For 11 crystals of space group P3m1, the aim is to find one with an estimated Vickers hardness of 8.0 GPa (tolerance 0.2 GPa). The estimated Vickers hardness was obtained one candidate at a time, using PET-OMAD-S in UPET.

Values of bulk modulus known from earlier calculations are listed below for each candidate:

| candidate | bulk modulus (GPa) |
|---|---|
| Ga6Sb2AsP3 | 63.76 |
| AlIn2P3 | 70.32 |
| Ga3Sb2As | 52.08 |
| GaBAs2 | 88.97 |
| Si4GeC | 100.88 |
| Al2GaAs3 | 65.96 |
| GaInP2 | 69.40 |
| AlGaInP3 | 73.99 |
| AlGaBP3 | 97.19 |
| Ga6AsPN4 | 120.70 |
| Al3SbAs2 | 60.53 |

For crystals of space group P3m1, earlier results show that a higher bulk modulus mostly goes with a higher estimated Vickers hardness. This was used to guide the choice.

1. The search begins with Al2GaAs3. Its estimated Vickers hardness comes out as 5.5 GPa.
2. To bring the result up, AlGaBP3 was tried, having a higher bulk modulus of 97.19 GPa. It gives 8.2 GPa.

The search therefore stops here, since this is the crystal that was sought.